Looking through crystals that contain selenium for a target value of density of states near the Fermi level

Goal: among 13 crystals that contain selenium, find one with a density of states near the Fermi level of 0.417 states/eV per atom (tolerance 0.030 states/eV per atom). Each candidate is calculated separately in Quantum ESPRESSO at the PBE level. Relaxation of the structures was done separately, with PBEsol, before the runs listed here. Already available for all candidates is the mean atomic mass:

```
candidate         mean atomic mass (u)
Ti2FeSeS3 (Cm)                   46.68
Co3Se4 (C2/m)                    70.38
Cu2SeS (R3m)                     59.53
CdSnTeSe (P3m1)                 109.42
KVSe2 (C2/c)                     62.00
Pt3TeSe4S (Cm)                  117.86
NiAsSe (Immm)                    70.86
ZnPbTeSe (R3m)                  119.79
NaNiSe2 (C2/c)                   59.91
AlAuSeS (Pmn2_1)                 83.75
PtTeSe (P3m1)                   133.88
Li2NbBiSe6 (R-3)                 78.96
Cu5SeS4 (R3m)                    52.49
```

Guide for the choice: in earlier results for crystals that contain selenium, a higher mean atomic mass mostly comes with a lower density of states near the Fermi level.

For Ti2FeSeS3, taken first, the density of states near the Fermi level is 0.556 states/eV per atom. Since the value is too high, a crystal with a higher mean atomic mass is chosen next. This is KVSe2, with 62.00 u, and it gives 0.598 states/eV per atom. KVSe2 does not fit the trend and moves the value away from the target. The mean atomic mass cannot be the whole story. Since the value is too high, a crystal with a higher mean atomic mass is chosen next. This is AlAuSeS, with 83.75 u, and it gives 0.192 states/eV per atom. By a straight-line estimate the target lies at a mean atomic mass of about 71.70 u. Next is NiAsSe (70.86 u), the closest left: 0.406 states/eV per atom. Close enough to 0.417 states/eV per atom, so this crystal is the answer. Stopped after four runs.